For Ga2Se3 (Cc), the share of Se replaced by Te is to be found at which the lattice parameter c equals 7.21 Å within 0.02 Å. Runs are made with PET-OMat-S+D3(BJ) in UPET 0.3.1. No settings other than 0, 33.3, 66.7, 83.3 and 100 % are available for runs.

The first run, at 0 %, gives 6.67 Å. At the outermost setting used in the first run, the value came out too low, which leaves only the settings on one side. Of these, 33.3 % is taken next and gives 6.90 Å. On a straight line through the last two results the target lies near 78 %. This is approximated by 83.3 %, which gives 7.16 Å. From a straight line through the two latest points, the target is expected at about 93 %. A run at 100 %, the nearest possible setting, gives 7.20 Å. The target of 7.21 Å is thus reached within the tolerance, and the search ends here.